Using PBE in the unnamed plane-wave code, we calculate the density of 16 crystals of three elements one by one until a value of 2.908 g/cm³, within 0.200 g/cm³, turns up.

The table below gives the known mean atomic mass of every candidate.

```
candidate              mean atomic mass (u)
CaMgGe (half-Heusler)                  45.7
Al4Ni5Cu7 (P-43m)                      52.9
CrW2O9 (Cmmm)                          47.0
GaIn3O6 (R3)                           51.0
VBC2 (R3m)                             21.4
BeAl2O4 (P2_1/m)                       18.1
ZnCd2O3 (Imm2)                         56.4
FeNi8Pt7 (Fmmm)                       118.2
SrEuO2 (P4/mmm)                        67.9
GeSnTe2 (Cm)                          111.6
Si3Ge5Sn2 (R3m)                        68.5
ZrCoAs (P-42m)                         75.0
Fe2Co2Ni (R3m)                         57.6
MnMoO4 (P2/c)                          35.8
Al5NiCu4 (C2/m)                        44.8
EuGd2O3 (Imm2)                         85.7
```

The choice is guided by earlier results for crystals of three elements, where a higher mean atomic mass mostly went along with a higher density.

We start with GeSnTe2. Its density comes out as 6.030 g/cm³. The last value is too high. A lower mean atomic mass points to ZrCoAs, at 75.0 u, which gives 7.186 g/cm³. This step, to ZrCoAs, went against the expected trend and away from the target. So the mean atomic mass is only part of the picture, and the search continues. Because the result was too high, the search turned to a lower mean atomic mass. MnMoO4, with a mean atomic mass of 35.8 u, gave 5.192 g/cm³. The value is above the target. A lower mean atomic mass is therefore sought, and BeAl2O4 (18.1 u) is calculated next, giving 2.847 g/cm³. This crystal meets the target, and the search ends after four runs.